This search goes through 11 crystals of space group Pmm2 that contain sulfur, calculating the formation energy of each in turn with PBE in GPAW 26.7.0, until one reaches -0.2906 eV/atom within 0.0400 eV/atom. Each candidate's mean atomic mass is known in advance and listed below.

| candidate | mean atomic mass (u) |
|---|---|
| ZrCrS2 | 51.8 |
| TaNbS5 | 62.0 |
| ZrMoS2 | 62.8 |
| Sn2Pb2TeSeS2 | 115.3 |
| Cd2Sn2TeSeS2 | 91.6 |
| Hf2SN | 100.8 |
| HgPbSeS | 129.7 |
| ZrWS2 | 84.8 |
| Hg2Sn2TeSeS2 | 113.7 |
| KYSO | 44.0 |
| ZnCd2TeSeS | 88.1 |

For crystals of space group Pmm2 that contain sulfur, a higher mean atomic mass has mostly gone with a higher formation energy in earlier results. The choice is guided by that.

A first calculation, for Cd2Sn2TeSeS2, returns -0.3779 eV/atom.

Too low. Turning to a higher mean atomic mass, the next candidate is Hf2SN (100.8 u), which gives -1.3065 eV/atom.

The result for Hf2SN moved away from the target, against the rule of thumb, so mean atomic mass is not all that counts. The search goes on. With the value too low, HgPbSeS is tried next for its higher mean atomic mass of 129.7 u. Result: -0.2722 eV/atom.

The search ends here, after three runs: this crystal meets the target, -0.2906 eV/atom.